I search for the pressure that brings the lattice parameter b of AlIn4P5 (Imm2) to 20.045 Å ± 0.030 Å, calculating with PBE in GPAW 26.7.0. Runs are available at 0, 2, 4, 6 and 8 GPa and at no other settings.

My first run is at 2 GPa. It gives 20.514 Å. My current result is too high, and pressure usually shortens the lattice parameters. I therefore chose 6 GPa and obtained 20.190 Å. A linear estimate from the two latest runs gives about 7.8 GPa. The closest setting I can use is 8 GPa. It gives 20.052 Å. The value is close enough to 20.045 Å, so I end the search after three runs.